The task is to pick out, from 12 crystals of four elements, one with a cohesive energy of 5.07 eV/atom within 0.09 eV/atom. The candidates are calculated singly with r2SCAN in VASP. For the geometry, we relied on structures relaxed earlier with HSE06. For guidance we have the mean atomic mass of all candidates, as follows:

```json
[
  {"candidate": "ZnInPTe (R3m)", "mean atomic mass (u)": 84.69},
  {"candidate": "MgZnC2N4 (P2/m)", "mean atomic mass (u)": 21.22},
  {"candidate": "AlCdAsS (R3m)", "mean atomic mass (u)": 61.59},
  {"candidate": "LiAgB2O4 (I-4)", "mean atomic mass (u)": 25.05},
  {"candidate": "GaCdAsS (R3m)", "mean atomic mass (u)": 72.28},
  {"candidate": "ZnAlSbSe (R3m)", "mean atomic mass (u)": 73.27},
  {"candidate": "ZnInAsTe (R3m)", "mean atomic mass (u)": 95.68},
  {"candidate": "AlB2SbP2 (P3m1)", "mean atomic mass (u)": 38.72},
  {"candidate": "LiAgB2S4 (I-4)", "mean atomic mass (u)": 33.08},
  {"candidate": "AlB2SbAs2 (P3m1)", "mean atomic mass (u)": 53.37},
  {"candidate": "LiAgB2Se4 (I-4)", "mean atomic mass (u)": 56.54},
  {"candidate": "ZnAlAsSe (R3m)", "mean atomic mass (u)": 61.56}
]
```

Earlier results for crystals of four elements show that those with a higher mean atomic mass mostly have a lower cohesive energy. We use this to guide the choice. First up is AlCdAsS, with a cohesive energy of 3.38 eV/atom. Too low. Going to a lower mean atomic mass, we tried MgZnC2N4 (21.22 u) and got 5.11 eV/atom. That matches the target of 5.07 eV/atom, so this crystal is our answer and the search is done.